### Finding the biaxial strain in the (110) plane that gives AlAs (zinc blende) a set minimum direct gap

We want the biaxial strain in the (110) plane at which the minimum direct gap of AlAs (zinc blende) reaches 1.883 eV, within 0.010 eV. PBEsol calculations in GPAW answer this. The runs exist for -0.75, 0, +0.75 and +1.5 %, and for no other settings.

The search starts at +0.75 %, with a result of 1.738 eV. We fall short of the target. A second run at -0.75 % shows the direction. It gives 1.912 eV. The target falls between the runs at -0.75 % and +0.75 %. We test 0 % in between. The result is 1.883 eV. This meets the target of 1.883 eV. The search ends.

For reference, the table collects all runs in order.

```
strain (%),minimum direct gap (eV)
0.75,1.738
-0.75,1.912
0,1.883
```